Calculations with rigid-ion Morse in LAMMPS 22 Jul 2025 were used to find the pressure that brought the density of Al2O3 (R-3c) to 4.144 g/cm³, within 0.004 g/cm³. We could run the calculations at 0, 1.5, 3, 4.5 and 6 GPa, and at no other settings.

Started at 0 GPa. Result: 4.061 g/cm³. The value so far was too low. Since pressure raises the density, the next run used 3 GPa, on the side this pointed to, and gave 4.105 g/cm³.

Fitting a straight line to the last two runs gave about 5.7 GPa. The closest setting on hand, 6 GPa, was run next and gave 4.147 g/cm³. The result lay within the tolerance, so the search stopped there.